Selecting from crystals that contain nickel by formation energy

Question: which of 10 crystals that contain nickel has a formation energy of -0.23 eV/atom, within 0.02 eV/atom? The formation energy is calculated for one candidate at a time with PBE in VASP 6.6.1. Mean nearest-neighbour distance of each candidate, from earlier calculations:

| candidate | structure | mean nearest-neighbour distance (Å) |
|---|---|---|
| NiMoSiGe | P2_1/m | 2.357 |
| Cd8Ni3Ir3 | C2/m | 2.669 |
| Ni2NCl | P4_2 | 1.913 |
| YGa2Ni2C | I4/mmm | 2.202 |
| Fe2Ni9Pt | P4/mmm | 2.493 |
| NiAg | WC type | 2.727 |
| MnFe2Ni9 | P-3m1 | 2.499 |
| Al2CoNi | R3m | 2.465 |
| Ni2Pt2IrSi4 | P3m1 | 2.367 |
| NiCuAg4Sn2 | Pmm2 | 2.817 |

Earlier results for crystals that contain nickel show that a larger mean nearest-neighbour distance mostly goes with a higher formation energy. This guides the choice of the next candidate.

Run 1: Fe2Ni9Pt. Result -0.08 eV/atom.

A smaller mean nearest-neighbour distance should lower the result. Candidate NiMoSiGe (2.357 Å) gives -0.24 eV/atom.

That matches the target within tolerance. The search ends with this crystal.